How to set the share of Li replaced by Na so that Li2O (antifluorite) reaches a chosen band gap

The question is at which share of Li replaced by Na the band gap of Li2O (antifluorite) reaches 4.1 eV, within 0.3 eV. I answered it with PBEsol calculations in VASP 6.6.1. The choice is limited to 0, 37.5, 62.5, 75 and 100 %, so any answer has to be one of those.

I started at 62.5 %, which gives 2.7 eV. Too low, but a single run doesn't show the trend. A second run at 75 % gives 2.4 eV. A linear estimate from the last two runs says about 4 %. So the next run is at 0 %, the nearest available, giving 4.9 eV. Drawing a straight line through the last two points puts the target near 24 %. The closest setting I can use is 37.5 %, and it gives 3.4 eV. Neither 0 % nor 37.5 % is within the tolerance, although the target of 4.1 eV sits between their results and no setting lies between them. The closest result belongs to 37.5 %: 3.4 eV. A linear estimate places the target at about 20 %.